At what biaxial strain in the (010) plane does the in-plane stress of PbZrO3 (Amm2) come to -1.2 GPa, give or take 0.2 GPa? This search answers the question with LDA calculations run in CP2K. Runs are available at -1, -0.5, +0.5 and +1 % and at no other settings.

Starting at +1 %, we get a result of 2.2 GPa. The value obtained so far is too high. Since more stretching needs more tensile stress, the next run uses +0.5 %, which gives 1.1 GPa. Fitting a straight line through the last two runs, we expect the target near -0.55 %. The closest setting available is -0.5 %, and there the result is -1.2 GPa. That is within the tolerance, and the search stops here, after three runs in total.

The following table gathers the runs described above, kept in the order in which they were done.

| strain (%) | in-plane stress (GPa) |
|---|---|
| 1 | 2.2 |
| 0.5 | 1.1 |
| -0.5 | -1.2 |